CoCuAg2 (Pmm2): setting the maximum atomic spin moment by varying the pressure

A maximum atomic spin moment of 1.575 μB, within 0.005 μB, is targeted for CoCuAg2 (Pmm2) by varying the pressure. All runs were made in FLEUR with WC. Structural relaxation was done separately with PBEsol, and the relaxed structures were used as input. The available settings are limited to 0, 3, 6, 9 and 12 GPa.

The first run, at 12 GPa, gives 1.551 μB. The first run was made at an extreme of the available settings, and its result was too low. Only settings on one side therefore remain, so 6 GPa was tried next. This gave 1.600 μB.

From a straight line through the two most recent results, the target should be met near 9.1 GPa. The run was made at 9 GPa, the nearest possible setting, giving 1.575 μB. The result is close enough to the target of 1.575 μB, and three runs were needed in total.